This section determines the biaxial strain in the (001) plane for which TaNb2CN2 (Immm) has a density of 10.264 g/cm³, with a tolerance of 0.040 g/cm³. The calculations were done with VASP at the PBEsol level. Permitted settings for the runs: -1.5, 0, +1.5 and +3 %.

At 0 %, the calculated value is 10.536 g/cm³. The current result is too high. Since stretching a crystal usually lowers its density, the next run uses +1.5 %, on the side this indicates. It gives 10.343 g/cm³. The target has not yet been reached in this direction, and +3 % is tried next. The result is 10.156 g/cm³. The target of 10.264 g/cm³ falls between the results for +1.5 % and +3 %, which are neighbouring settings, but neither result is within the tolerance. No available setting meets the target. The nearest result is 10.343 g/cm³, from +1.5 %. A straight line between the two results gives 10.264 g/cm³ at about +2.1 %.